### Searching crystals that contain indium for a crystal with a given effective electron mass

Our aim is a crystal with an effective electron mass of 0.18 mₑ, within 0.02 mₑ, among 16 crystals that contain indium. We calculate candidates one after the other with PBEsol in GPAW.

The following table collects the band gap of the candidates from earlier calculations.

```
candidate             band gap (eV)
Na2InH4BrO4 (P4/nmm)           3.33
ScIn2BiO6 (P-3m1)              1.15
Al3Ga2InAs3P3 (Cm)             1.28
Al3InSb2As2 (Amm2)             0.30
Al4In8SbAsP10 (Cm)             0.66
LaAl2InO6 (R32)                1.89
Al2InAs3 (P3m1)                0.79
GaIn2BAs4 (I-4)                0.46
NbVIn2O8 (P2)                  2.09
In4AsP3 (Cm)                   0.38
ZnIn2S4 (Ama2)                 1.25
AlIn2N3 (R3)                   0.62
Ga3InCd2S8 (C2)                1.04
AlInS3 (R-3)                   1.46
Zn3In2GeO8 (Cm)                0.81
YScAl2In2N6 (P3m1)             1.40
```

Among crystals that contain indium, a larger band gap mostly goes with a larger effective electron mass, according to earlier results. The search uses this to pick candidates. For NbVIn2O8, the first candidate, we get 2.20 mₑ. To bring the value down, we take Al3InSb2As2, a crystal with a smaller band gap of 0.30 eV. The result is 0.07 mₑ. The linear estimate through the last two points is a band gap of 0.39 eV. The nearest candidate still open is In4AsP3, with 0.38 eV. The result is 0.03 mₑ. This time the rule of thumb fails: In4AsP3 moves the result away from the target. We keep in mind that band gap is not all that counts and go on. We are below the target and move to a larger band gap: AlIn2N3, at 0.62 eV, yields 0.10 mₑ. A linear estimate from the last two results suggests a band gap of roughly 0.89 eV. The closest remaining candidate is Zn3In2GeO8, with 0.81 eV, whose calculation yielded 0.19 mₑ. This crystal is the one the search looks for, so it ends here.